## Searching crystals of space group R3m for a given maximum zone-centre phonon frequency without LO shift

Among 12 crystals of space group R3m, we are looking for one with a maximum zone-centre phonon frequency without LO shift of 353.84 cm⁻¹, within 10.00 cm⁻¹. We compute the maximum zone-centre phonon frequency without LO shift for one crystal after another, using PBE in the unnamed code.

The table below lists the mean nearest-neighbour distance for each candidate, taken from earlier calculations.

\begin{tabular}{lr}
\hline
candidate & mean nearest-neighbour distance (Å) \\
\hline
AlGa2In2Sb5 & 2.7383 \\
LiInTe2 & 2.7582 \\
CrAgS2 & 2.4131 \\
HfGe2Sn & 2.6704 \\
AlInSbAs & 2.6443 \\
Al2SbP & 2.4678 \\
ZnPb3Se3S & 2.5957 \\
B4P3N & 1.8230 \\
Mg4Se3S & 2.5434 \\
YSc2GaN4 & 2.2571 \\
YSc2InN4 & 2.3093 \\
YSc2AlN4 & 2.2346 \\
\hline
\end{tabular}

Earlier results give a useful rule for crystals of space group R3m: where the mean nearest-neighbour distance is larger, the maximum zone-centre phonon frequency without LO shift is mostly lower. We let this guide the choice. We begin with B4P3N. The calculation gives 958.93 cm⁻¹. The result exceeds the target. The next choice, ZnPb3Se3S, has a larger mean nearest-neighbour distance of 2.5957 Å and gives 284.28 cm⁻¹. A straight line through the last two results puts the target at a mean nearest-neighbour distance of about 2.5160 Å. Of the crystals left, Mg4Se3S comes closest with 2.5434 Å, and it gives 357.22 cm⁻¹. This is the one, so we stop the search here.